Here is how I searched 10 crystals of three elements for a maximum zone-centre phonon frequency without LO shift of 283.0 cm⁻¹, to within 7.0 cm⁻¹. Each candidate was calculated separately with PET-OMat-S in UPET. Earlier calculations give the bulk modulus for each candidate, as follows:

```
candidate	structure	bulk modulus (GPa)
KMgAs	P4/nmm	26.03
Fe2CoNi	I-4m2	162.84
Cu2SbBr	R-3m	57.94
TaCu3Se4	I-42m	64.77
Ni3RuSi8	Cmmm	158.14
Mg2HgTe3	P3m1	34.07
Si4GeSn3	P2	56.48
AlIn4Sb5	Cm	40.00
VIr3O8	Cmmm	234.34
ZrNbSi2	P2_1/m	160.32
```

For crystals of three elements, previous results suggest that a higher bulk modulus tends to mean a higher maximum zone-centre phonon frequency without LO shift, and I picked candidates accordingly.

The first candidate was VIr3O8. Its maximum zone-centre phonon frequency without LO shift is 723.1 cm⁻¹. That was too high. I tried KMgAs next, with a bulk modulus of 26.03 GPa, which is lower, and found 285.5 cm⁻¹. So this is the crystal I was looking for, and I stopped after two runs.